The task: find, among 9 films with (001) faces, a crystal whose electron affinity comes within 0.2 eV of 4.8 eV. The unnamed code computes one candidate after the other with r2SCAN+rVV10.

The following table collects the band gap of each candidate, as known from earlier calculations.

| candidate | crystal structure | film | band gap (eV) |
|---|---|---|---|
| NbNiO4(001) | P2/c | 9.9 Å | 0.57 |
| MgO(001) | rock salt | 12.6 Å | 4.24 |
| SrGeF6(001) | Fm-3m | 12.6 Å | 6.83 |
| BaMoO4(001) | I4_1/a | 6.3 Å | 4.41 |
| MoPbO4(001) | I4_1/a | 6.2 Å | 3.41 |
| ZnGeO3(001) | Pnma | 10.0 Å | 2.02 |
| BeO(001) | P4_2/mnm | 12.1 Å | 6.13 |
| NaMgF3(001) | Pnma | 8.0 Å | 6.70 |
| ZrSiO4(001) | I4_1/a | 10.5 Å | 4.56 |

The search draws on a trend in earlier results for films with (001) faces. Those with a larger band gap mostly show a smaller electron affinity.

The search starts with SrGeF6(001). Its electron affinity is 2.4 eV. Since the value lies below the target, we choose MoPbO4(001) for its smaller band gap, 3.41 eV. Its result is 3.9 eV. On a straight line, the target sits at a band gap around 1.36 eV. We pick ZnGeO3(001), whose band gap of 2.02 eV comes closest, and obtain 5.3 eV. Here the trail runs out. To reach 4.8 eV, the crystal should have a band gap between 2.02 eV and 3.41 eV, judging by the results so far and the rule that steers the search. None of the remaining candidates lies in that range. The nearest result comes from ZnGeO3(001), which reaches 5.3 eV.